The task is to find, among 11 crystals of three elements, one whose bulk modulus is 265.43 GPa within 9.00 GPa. The bulk modulus comes from HSE06 calculations in the unnamed plane-wave code, run for one candidate at a time. The mean nearest-neighbour distance of each candidate is already known from earlier calculations:

| candidate | mean nearest-neighbour distance (Å) |
|---|---|
| Y3Mg2In (P-3m1) | 3.2094 |
| SrAuGe3 (I4mm) | 2.7490 |
| ZrTaC2 (P-3m1) | 2.2667 |
| TaV3C4 (Pm-3m) | 2.1095 |
| NiPd2Sn (P4/mmm) | 2.7596 |
| MgHfF6 (R-3) | 1.9891 |
| ScZnAu6 (P4/mmm) | 2.8819 |
| La2CuAu (P4/mmm) | 3.2269 |
| Ta2Al3Co (R-3m) | 2.5851 |
| Al2NiAg (Heusler) | 2.6253 |
| HfTaSi (P4/nmm) | 2.7203 |

In earlier results for crystals of three elements, the mean nearest-neighbour distance and the bulk modulus mostly move in opposite directions. A larger mean nearest-neighbour distance therefore points to a lower bulk modulus, and that guides the choice.

First up is Y3Mg2In. Its bulk modulus comes out at 50.84 GPa. The result is below the target, so I moved to a crystal with a smaller mean nearest-neighbour distance, namely ZrTaC2 at 2.2667 Å. It gives 291.15 GPa. The last result lies above the target. Going to a larger mean nearest-neighbour distance, the choice is Ta2Al3Co with 2.5851 Å, giving 188.50 GPa. After three runs, the search ends without a match. Going by the results so far and the rule that guided the search, the crystal we want should have a mean nearest-neighbour distance between 2.2667 Å and 2.5851 Å, but none of the untried candidates falls in that window. The closest result was that of ZrTaC2, at 291.15 GPa.